# Tuning the mean nearest-neighbour distance of LaLuGeI2 (single layer) through the biaxial strain in its plane

Aim: find the biaxial strain in its plane at which LaLuGeI2 (single layer) has a mean nearest-neighbour distance of 3.057 Å, within 0.002 Å, using PET-MAD-S 1.6+D3(BJ) in UPET. We can run at -1.2, 0, +1.2 and +2.4 % only.

A first run at 0 % yields 3.029 Å.

Stretching a crystal usually moves its atoms apart. With the current value too low, the next setting is +2.4 %, which yields 3.058 Å. That is close enough to the target of 3.057 Å, and the search stops after two runs.